Here the search runs over 13 crystals that contain silicon. The aim is a minimum direct gap of 1.88 eV, within 0.10 eV, and each candidate is calculated separately with PBEsol in the unnamed plane-wave code.

Earlier calculations give the formation energy of every candidate. These values are collected in the following table.

| candidate | formation energy (eV/atom) |
|---|---|
| HfSi4PbN8 (Pm) | -0.73 |
| SiSn (zinc blende) | 0.14 |
| Sc2AlGaSiO8 (Cm) | -2.85 |
| SiGeSn2O8 (Cmmm) | -1.91 |
| Si4GeSn (P-1) | 0.05 |
| Si3As3N (P6_3/m) | -0.04 |
| Si3Ge4Sn (I-42m) | 0.04 |
| ZrHfSi2O8 (I-4m2) | -3.24 |
| Si2GeN4 (Pm) | -0.85 |
| Ti2Si3C5 (P3m1) | -0.16 |
| GeSiC2 (P3m1) | 0.06 |
| ZnAu2SiSe2S2 (C2) | -0.28 |
| Hf2SiPbO8 (P3m1) | -2.36 |

In earlier results for crystals that contain silicon, the crystals whose formation energy is higher mostly have a minimum direct gap that is smaller. This trend guides the choice.

The search starts with Sc2AlGaSiO8. Its minimum direct gap is 3.76 eV. The result lies above the target. We therefore turn to a crystal with a higher formation energy, namely Si2GeN4 (-0.85 eV/atom), and obtain 3.67 eV. This is too high, so the next candidate should have a higher formation energy: SiSn, with a formation energy of 0.14 eV/atom. It gives 0.62 eV. A linear estimate from the last two results places the target near a formation energy of -0.27 eV/atom. The closest candidate left is ZnAu2SiSe2S2, with -0.28 eV/atom. It yields 0.79 eV. Since the value is too low, the next candidate is HfSi4PbN8, with a lower formation energy of -0.73 eV/atom. Its result is 1.05 eV. The search therefore finishes without finding the crystal it was meant to find. From the values obtained and the rule behind the choice of candidates, one expects that crystal to have a formation energy in the range from -0.85 eV/atom to -0.73 eV/atom. The candidates still untried all lie outside this range. The closest value seen so far is 1.05 eV, obtained for HfSi4PbN8.